A crystal with a density of 5.13 g/cm³, within 0.10 g/cm³, was searched for among 10 crystals of space group Pm that contain oxygen. To this end, the density was computed with MACE 0.3.16, using MACE-MPA-0+D3(BJ), for one candidate at a time.

The following table gives the known mean atomic mass for each candidate.

<table>
<tr><th>candidate</th><th>mean atomic mass (u)</th></tr>
<tr><td>MgCdSn2O4</td><td>54.77</td></tr>
<tr><td>Mg2ZnCd5O8</td><td>50.25</td></tr>
<tr><td>HfSiGeSnO8</td><td>43.83</td></tr>
<tr><td>ZnSnO2</td><td>54.02</td></tr>
<tr><td>Zr2TiPb3O9</td><td>66.39</td></tr>
<tr><td>Cs2AsPH4O8</td><td>31.48</td></tr>
<tr><td>TiSn2Pb3O9</td><td>70.06</td></tr>
<tr><td>Mg2Zn3Cd3O8</td><td>44.37</td></tr>
<tr><td>Zn5Ge3O8</td><td>42.05</td></tr>
<tr><td>ZrSiGe2O8</td><td>32.71</td></tr>
</table>

The choice of the next candidate was based on earlier results for crystals of space group Pm that contain oxygen, according to which a higher mean atomic mass is mostly accompanied by a higher density. The search was started with HfSiGeSnO8, giving 6.91 g/cm³. This result is too high, so a crystal with a lower mean atomic mass was chosen next: Cs2AsPH4O8, whose mean atomic mass is 31.48 u. It gave 3.43 g/cm³. Fitting a straight line to the last two results pointed to a mean atomic mass of about 37.51 u. Next was Zn5Ge3O8, with 42.05 u, the nearest available. Result: 5.09 g/cm³. Agreement within the tolerance was thereby obtained, and the search among the crystals was ended after three runs.